At which strain along [001] under uniaxial stress does the volume per atom of GaP (zinc blende) equal 20.37 Å³, within 0.01 Å³? Calculations with PBEsol in VASP 6.6.1 settle it. Only 0, +1.2, +2.4 and +3.6 % can be used. Other settings are not available for runs.

At 0 %, the first calculation gives 20.07 Å³. So far the result is too low. Since stretching a crystal usually gives it more volume, the search moves to +1.2 %. That run gives 20.16 Å³. A linear estimate from the last two runs points to about +4.0 %. The closest setting that can be used is +3.6 %. The result there is 20.36 Å³. This lies within the tolerance. The search took three runs.